A crystal with a wanted shear modulus among crystals that contain nitrogen

Using VASP 6.6.1 and PBEsol, the shear modulus of 13 crystals that contain nitrogen is calculated candidate by candidate until one reaches 76.5 GPa within 6.0 GPa.

Before starting, we collect the formation energy of each candidate from earlier calculations in a table.

```
candidate          formation energy (eV/atom)
AlN (P4_2/mnm)                        −1.4821
V2InN (P6_3/mmc)                      −0.7461
LaZrN2 (R-3m)                         −1.7402
Sc2AlIn3N6 (P31m)                     −0.8183
AlIn2As2N (Imm2)                      −0.1643
Y2AlInN4 (P-4m2)                      −1.0497
Zr2SiN3 (P-3m1)                       −1.2579
ZrNbN (P3m1)                          −1.1750
YAlN2 (P-4m2)                         −1.3158
YScGa2N4 (R-3m)                       −0.9907
TiSi5N8 (F-43m)                       −1.1536
GaInN2 (I-42d)                        −0.3003
ScHf3N4 (Pm-3m)                       −2.0603
```

Among crystals that contain nitrogen, earlier results show that the shear modulus is mostly lower where the formation energy is higher. This rule guides the search. To start, we take LaZrN2, which gives 123.3 GPa. To bring the result down, the search picks a crystal with a higher formation energy: Zr2SiN3 (−1.2579 eV/atom). It gives 128.0 GPa. Against the rule of thumb, the result for Zr2SiN3 moved away from the target, so formation energy is not all that counts. The search continues. To bring the result down, the search picks a crystal with a higher formation energy: V2InN (−0.7461 eV/atom). It gives 91.8 GPa. To bring the value down, GaInN2 is calculated (formation energy −0.3003 eV/atom, higher): 75.5 GPa. With this crystal the search ends after four runs.